# Screening crystals of the NiAs type for a target maximum zone-centre phonon frequency without LO shift

Which of 8 crystals of the NiAs type has a maximum zone-centre phonon frequency without LO shift of 431.50 cm⁻¹, within 7.00 cm⁻¹? The maximum zone-centre phonon frequency without LO shift is calculated for one candidate at a time, with PBEsol in the unnamed plane-wave code. For each candidate, earlier calculations provide the volume per atom. These values are given in the table.

| candidate | volume per atom (Å³) |
|---|---|
| GaAs | 18.83 |
| AuSn | 22.55 |
| PdSn | 19.74 |
| NiSb | 16.82 |
| TiSe | 16.49 |
| PtPb | 21.91 |
| TiSi | 14.59 |
| NbCu | 16.01 |

We choose candidates using a trend in earlier results for crystals of the NiAs type. In these, the maximum zone-centre phonon frequency without LO shift is mostly lower when the volume per atom is larger.

We start with PdSn, which gives 223.34 cm⁻¹. This is under the target. Next is TiSi, with a smaller volume per atom of 14.59 Å³. The result is 435.53 cm⁻¹. This crystal is the one we looked for. The search ends here.